## Screening crystals of four elements for a given band gap

We now ask which of 16 crystals of four elements has a band gap of 0.7 eV, within 0.1 eV. The band gap is calculated with PBEsol0 in PySCF 2.15.1, one candidate at a time. We take the crystal structures as relaxed earlier with PBEsol. Each candidate comes with a known mean atomic mass, listed here.

| candidate | mean atomic mass (u) |
|---|---|
| YScIn2N4 (P3m1) | 52.44 |
| Zn2CdHgS4 (P3m1) | 71.50 |
| GaIn3Sb2As2 (P3m1) | 100.94 |
| Zn2HgTe2Se (P3m1) | 110.92 |
| AlGaCdTe4 (I-4) | 102.79 |
| LaAlAsP (P3m1) | 67.95 |
| K2AlInTe4 (I-42m) | 91.30 |
| AlGa3Sb2As2 (P-4m2) | 78.69 |
| Cd3HgTe2Se2 (P3m1) | 118.87 |
| GaInAsP (Pmn2_1) | 72.61 |
| Al2Ga2Sb3As (Pm) | 79.20 |
| TlGeI2Br (Cm) | 122.14 |
| Sn2PbTe2Se (P3m1) | 129.80 |
| SrCdAsI (Pmm2) | 100.46 |
| ScIn2BN4 (P3m1) | 42.68 |
| ScAlIn2N4 (P3m1) | 44.70 |

For crystals of four elements, earlier results suggest a simple trend: the mean atomic mass and the band gap tend to move in opposite directions, so a higher mean atomic mass mostly means a smaller band gap. We let this trend guide the search.

Our starting candidate is Cd3HgTe2Se2. Its band gap turns out to be 1.0 eV. The result is above the target. We therefore choose a candidate with a higher mean atomic mass, namely Sn2PbTe2Se at 129.80 u, and obtain 0.7 eV. Since this falls within the tolerance, this crystal is the answer, found after two runs.